Crystals that contain nickel: screening by formation energy

Candidates are 16 crystals that contain nickel. Want formation energy at -0.20 eV/atom, within 0.02 eV/atom. PBE in CP2K, one at a time.

Each candidate already has a calculated mean nearest-neighbour distance. The values are below.

```
candidate,structure,mean nearest-neighbour distance (Å)
Ni6Si2Ge,P-62m,2.362
NiO,R-3m,2.103
Ni8Si7Ge,Pm,2.298
Co2NiS4,spinel,2.198
Ni2SiGe,P4/mmm,2.523
Ni5PtSi3,Amm2,2.301
NiMoSi2,Pmn2_1,2.383
LiZr2InNi,Cmmm,2.645
NiPd2PtGe2,P-4m2,2.478
Co3NiSi4,R3,2.326
Ti2CoNi3Si6,Amm2,2.361
Ti4Ni2WMoSi8,Cm,2.395
CoNi2RuSi8,Cm,2.339
TiNiGe,Pnma,2.462
HfNiSiGe,Pm,2.475
Ni3IrSi4,Pm,2.322
```

We pick using a trend seen before in crystals that contain nickel. Those with a larger mean nearest-neighbour distance mostly have a higher formation energy. The trend is not assumed beyond crystals that contain nickel. Run 1 is Co3NiSi4. Its formation energy comes out at -0.49 eV/atom. Too low a result points to a larger mean nearest-neighbour distance, and LiZr2InNi, at 2.645 Å, is calculated next, yielding -0.22 eV/atom. The crystal we looked for is found. The search ends.